We determine the number of layers at which MoSe2 (P6_3/mmc) has an ionisation energy of 5.28 eV. The tolerance is 0.02 eV. Calculations use PBE+D3(BJ) as implemented in VASP 6.6.1. Calculations are available only at 1, 2, 3 and 5 layers.

The initial setting is 3 layers. It yields 4.96 eV.
This value is too low. One run does not show the direction, so we try 1 layer. It gives 5.28 eV.
With this result inside the tolerance, the search stops.